Goal: the pressure where Sr2ZrTiO6 (Pmm2)'s change in volume per atom comes to -5.4 %, within 0.2 %. Calculations are done with PET-OMat-S in UPET 0.3.1. We can run the calculation at 2, 4, 6 and 8 GPa only.

The first run is at 2 GPa. It gives -1.6 %. The first run sat at an end of the range. Its value was too high. So only the settings on one side are left. We try 6 GPa next and get -4.2 %. A straight line through the last two runs reaches the target at about 7.8 GPa. The nearest available setting is 8 GPa. It gives -5.4 %. This meets the target -5.4 %. No further runs are needed.

The table gives every run from above, in the order of calculation.

<table>
<tr><th>pressure (GPa)</th><th>change in volume (%)</th></tr>
<tr><td>2</td><td>-1.6</td></tr>
<tr><td>6</td><td>-4.2</td></tr>
<tr><td>8</td><td>-5.4</td></tr>
</table>